Suppose we need the uniaxial stress of Sn2SeS (Pmn2_1) to be 0.209 GPa, to within 0.020 GPa. At which strain along [001] under uniaxial stress does that happen? Calculations with rev-vdW-DF2 in VASP can tell us. Before you choose, check which settings are available. The calculations exist only for -1, -0.5, +0.5 and +1 %.

As a first run, we take +0.5 %. This gives 0.105 GPa.

So far the value is too low. Since more stretching needs more tensile stress, the next setting should lie on the side this points to, so we try +1 %. It gives 0.217 GPa. We are now within the tolerance, which ends the search after two runs.